Goal: find, among 8 crystals of space group Pbca that contain oxygen, a crystal whose lattice parameter b is 8.833 Å give or take 0.040 Å. Method: PBEsol, code: VASP, one crystal per run. For every candidate we already know the mean atomic mass. It is listed below.

```
candidate,mean atomic mass (u)
SnO2,50
TiO2,27
VO2,28
SiO2,20
GeO2,35
ZnSeO3,38
WO2,72
NbO2,42
```

For crystals of space group Pbca that contain oxygen, earlier results show a lattice parameter b that is mostly larger where the mean atomic mass is higher. We let this guide which candidate to try.

1. The first candidate is NbO2. Its lattice parameter b comes out as 9.333 Å.
2. To bring the value down we choose a lower mean atomic mass: GeO2 has 35 u and gives 8.825 Å.

This is close enough to the target of 8.833 Å, and the search ends with this crystal after two runs.